**Dependence of the volume per atom of WSnO5 (I4mm) on the pressure**

To find the pressure for which the volume per atom of WSnO5 (I4mm) is 14.8 Å³ (within 0.2 Å³), I ran a series of PBEsol calculations in VASP. Only 0, 5, 10, 15 and 20 GPa can be used as settings.

The first run, at 0 GPa, gives 18.7 Å³.

I found the value to be too high. As pressure lowers the volume per atom, the next setting to try was 10 GPa, and it gave 17.1 Å³.

A straight line through the last two runs reaches the target at about 24.4 GPa. The nearest available setting is 20 GPa, which gives 14.7 Å³.

That is close enough to the target of 14.8 Å³, and no further runs were needed.